**Finding a crystal with a chosen effective electron mass among crystals that contain nitrogen**

This part records a search among 10 crystals that contain nitrogen for an effective electron mass of 0.40 mₑ, within 0.03 mₑ. Each candidate was calculated on its own with PBEsol in VASP 6.6.1. The table below lists the minimum direct gap of each candidate, taken from earlier calculations.

```
candidate	structure	minimum direct gap (eV)
BaPbC2S2N2Cl2	Pm	2.927
YAlN2	P-6m2	0.410
Y2InN3	P-3m1	1.919
ScAl5N6	R3	3.880
YSc3Ga3In2N9	P31m	1.993
AlBPN	P3m1	1.256
AlGa2P2N	I-4m2	0.617
Ti2SN2	Cmc2_1	1.393
SiGeSnN4	Cm	1.107
CuSeCN	R3m	2.047
```

In my earlier results for crystals that contain nitrogen, those with a larger minimum direct gap mostly also have a larger effective electron mass. I used this to guide the choice, but only within crystals that contain nitrogen.

The search began with Ti2SN2, which gave an effective electron mass of 0.96 mₑ.

The value lies above the target, so I went on to YAlN2, whose minimum direct gap is smaller (0.410 eV). It gave 0.14 mₑ.

From a linear estimate through the last two results, the target lies near a minimum direct gap of 0.722 eV. The closest remaining candidate is AlGa2P2N, at 0.617 eV. It gave 0.15 mₑ.

Since the result was too low, the next candidate needed a larger minimum direct gap. I chose AlBPN, with 1.256 eV, and got 0.42 mₑ.

Since this result is within the tolerance, I stopped here. This is the crystal the search was for.